The target is a mean nearest-neighbour distance of 2.504 Å ± 0.001 Å for Al3SbAs2 (P3m1). The biaxial strain in the (10-10) plane is varied, and each setting is evaluated with r2SCAN in the unnamed code. The runs are restricted to the settings 0, +0.5, +1 and +1.5 %.

Starting at 0 % gave 2.492 Å. Because stretching a crystal usually moves its atoms apart, a result that is too low indicates on which side the next setting lies. +1 % was therefore run, giving 2.504 Å. This lies within the tolerance, and the search was completed.